## Matching a target mean nearest-neighbour distance within a set of crystals that contain yttrium

Among 16 crystals that contain yttrium, we look for one whose mean nearest-neighbour distance comes to 2.543 Å, with a tolerance of 0.040 Å. We compute the mean nearest-neighbour distance candidate by candidate, using PET-OMAD-S in UPET.

The table below lists the known mean atomic mass of each candidate.

```
candidate,structure,mean atomic mass (u)
YScAl4N6,Cm,27.15
Na3YIn2S6,C2/m,48.32
YTaO4,Pmn2_1,55.64
LiY3Mg3Ag2,Amm2,62.48
YAl6Cu6,Immm,48.62
YAlGaN3,C2/m,37.94
Y3Sc2InSb6,P3m1,100.17
YSc2In2N5,Cmcm,47.85
YInN2,P4/nmm,57.94
YGa3,Cu3Au type,74.52
YRh2,cubic Laves,98.24
Y2VAsO8,I-4m2,35.97
YNb2V4Sn6,C222,91.60
YScCu2,P4/mmm,65.24
Y4Pd4SiBi,P4/m,101.84
Y3CuTeSeS3,P-6,70.33
```

Among crystals that contain yttrium, a higher mean atomic mass mostly goes with a larger mean nearest-neighbour distance, according to earlier results. This guides which candidate I pick next. Our first calculation treats YGa3 and gives a mean nearest-neighbour distance of 2.976 Å. This is above the target, so we pick a crystal with a lower mean atomic mass next: YAl6Cu6, with a mean atomic mass of 48.62 u. It gives 2.570 Å. The search stops here, after two runs, because this crystal meets the target closely enough.